This search looks for the biaxial strain in the (001) plane that brings the minimum direct gap of RbHgF3 (cubic perovskite) to 2.46 eV within 0.02 eV. All runs use PBE in ABINIT 10.8.3. For now, the runs are limited to the settings 0, +1, +2 and +3 %.

Starting at 0 %, the calculation gives 2.68 eV. Starting from an end setting gave a result that is too high. The search therefore proceeds in the one direction left open, to +1 %, where the result is 2.57 eV. Next, +2 % is chosen as the setting nearest to +2.0 %, where a straight line through the last two runs meets the target. It gives 2.46 eV. With this result inside the tolerance, no further runs are needed.